We used VASP with PBEsol to work out which biaxial strain in the (0001) plane gave Zn3SeS2 (P3m1) a mean nearest-neighbour distance of 2.3465 Å, allowing 0.0010 Å either way. Only the settings -1.5, 0, +1.5 and +3 % are admissible for the calculations.

We opened with a run at −1.5 %. It returned 2.3274 Å. Since stretching a crystal usually moves its atoms apart, and our value was too low, we went to 0 % next. It came out at 2.3372 Å. We drew a straight line through the last two points, which hit the target near +1.4 %. We ran at +1.5 %, the closest setting we had, and got 2.3463 Å. That fell inside the tolerance, and we were done after three runs.